## Picking one of the films that contain titanium by its density of states near the Fermi level

We have 11 films that contain titanium. We want one with a density of states near the Fermi level of 0.391 states/eV per atom, give or take 0.030 states/eV per atom. Each candidate is calculated separately with PBE in Quantum ESPRESSO 7.5. For each candidate, the mean nearest-neighbour distance has been calculated before. These values are collected below.

| candidate | crystal structure | film | mean nearest-neighbour distance (Å) |
|---|---|---|---|
| Ti2CrN3(010) | Immm | 8.4 Å | 2.04 |
| TiAlNiRu(110) | P4mm | 6.5 Å | 2.52 |
| Ti2Pt5Mo3(100) | – | 11 Å, Ti at the surface | 2.71 |
| TiSi2(001) | Cmcm | 5.4 Å | 2.49 |
| TiMo4(110) | I4/m | 15.0 Å | 2.65 |
| TiPd(001) | Pmma | 9.8 Å | 2.71 |
| Ti4O5(100) | I4/m | 10.0 Å | 2.00 |
| Hf2Ti2CN(010) | Cmmm | 15.3 Å | 2.16 |
| Ti5C2N3(100) | C2/m | 17.5 Å | 2.07 |
| Ti2Nb5(110) | C2/m | 4.5 Å | 2.62 |
| ZrTi2N3(110) | I4/mmm | 8.8 Å | 2.07 |

We can use earlier results for films that contain titanium. In these, a larger mean nearest-neighbour distance usually comes with a higher density of states near the Fermi level. So the mean nearest-neighbour distance helps us choose.

Let us begin with TiAlNiRu(110). Its density of states near the Fermi level is 0.501 states/eV per atom. The value lies above the target. The next candidate should have a smaller mean nearest-neighbour distance. TiSi2(001) has 2.49 Å, and it gives 0.517 states/eV per atom. The result for TiSi2(001) moved away from the target. This goes against the rule of thumb. So the mean nearest-neighbour distance is not all that counts. We continue the search. A smaller mean nearest-neighbour distance is sought in the next candidate because the last result lies above the target. This leads to Hf2Ti2CN(010), with 2.16 Å, which gives 0.718 states/eV per atom. Here the rule of thumb fails. Hf2Ti2CN(010) moved us away from the target. The mean nearest-neighbour distance does not explain everything. We continue. Since the result is too high, a candidate with a smaller mean nearest-neighbour distance is chosen. Ti4O5(100) has a mean nearest-neighbour distance of 2.00 Å and gives 0.377 states/eV per atom. That is a match. The crystal meets the target of 0.391 states/eV per atom, and the search ends after four runs.